Selecting from crystals that contain vanadium by elastic constant C33

This search aimed to find, among 14 crystals that contain vanadium, one whose elastic constant C33 came within 20 GPa of 714 GPa. Each candidate was calculated in turn with SevenNet-0 using SevenNet.

For each candidate, the volume per atom from earlier calculations is collected in the table below.

| candidate | volume per atom (Å³) |
|---|---|
| TaVCN (R-3m) | 10.0 |
| VWC2 (P-6m2) | 9.9 |
| ZrNbV2N4 (P4/mmm) | 10.4 |
| Ba3V2O7 (I4/mmm) | 14.7 |
| V2W3C5 (P-6m2) | 10.1 |
| HfVGe2 (P4/mmm) | 18.3 |
| La2VAlO6 (P4/mmm) | 11.8 |
| HfVN2 (P4/mmm) | 10.5 |
| VFeC (P3m1) | 10.3 |
| VRuSi4 (P4/mmm) | 14.8 |
| VWN2 (P-3m1) | 9.5 |
| Cs2CaV4O12 (P4/mmm) | 18.6 |
| VMnBi2 (P-3m1) | 23.0 |
| NbVZn6 (P4/mmm) | 14.9 |

For crystals that contain vanadium, a larger volume per atom had mostly coincided with a lower elastic constant C33 in earlier results, so candidates were selected with this in mind.

The first candidate was VWC2, whose elastic constant C33 came out as 746 GPa. The value exceeded the target, and ZrNbV2N4, whose volume per atom of 10.4 Å³ was larger, was calculated next. It gave 683 GPa. The result was too low. A candidate with a smaller volume per atom was therefore chosen, V2W3C5 at 10.1 Å³, and it gave 708 GPa. With this result the crystal being looked for had been found, after three runs.